Aim: find which of 11 point defects in crystals that contain indium has a change in volume per atom of 1.211 %, within 0.100 %. The change in volume per atom is calculated with GFN1-xTB in tblite 0.8.0, one candidate at a time.

Earlier calculations give the distance to the site's neighbours of each candidate. The table lists them.

\begin{tabular}{lrrr}
\hline
candidate & crystal structure & defect & mean distance to neighbours (Å) \\
\hline
AlGa4In3P8 & Pm & Zn-doped, cell of 32 atoms & 2.5022 \\
Al5In3P8 & Cm & Ge-doped, cell of 32 atoms & 2.4592 \\
AlIn4P5 & R3m & 25\% Zn & 2.5417 \\
GaIn2P3 & P3m1 & Mg-doped, cell of 24 atoms & 2.4701 \\
AlGaIn3P5 & R3m & Hg-doped, cell of 40 atoms & 2.6228 \\
Ga2InP3 & Cm & Sn-doped, −3.6\% biaxial strain in the (11-20) plane, cell of 24 atoms & 2.6201 \\
InP & wurtzite & 25\% Sb & 2.7828 \\
GaInN2 & P-4m2 & Ge-doped, −2\% biaxial strain in the (001) plane, cell of 32 atoms & 1.9312 \\
Al5InP6 & Cm & Sn-doped, cell of 24 atoms & 2.6399 \\
In5As3P2 & R3m & Se-doped, cell of 30 atoms & 2.6955 \\
In4SbP3 & P-43m & As-doped, cell of 32 atoms & 2.6447 \\
\hline
\end{tabular}

Earlier data on point defects in crystals that contain indium: distance to the site's neighbours and change in volume per atom mostly rise together. So a larger distance to the site's neighbours points to a larger change in volume per atom. This guides the selection. The search starts with As-doped In4SbP3. Result: 0.353 %. This is too low. The next choice is InP with 25% Sb, whose distance to the site's neighbours is larger, at 2.7828 Å. It gives 5.843 %. Above the target. Next candidate: Se-doped In5As3P2, with a smaller distance to the site's neighbours of 2.6955 Å. Result: 1.484 %. Status after three runs: no crystal found. The wanted distance to the site's neighbours lies between 2.6447 Å and 2.6955 Å, according to the data and the search rule. No candidate left to try has a distance to the site's neighbours in this window. The closest result came from Se-doped In5As3P2 (1.484 %).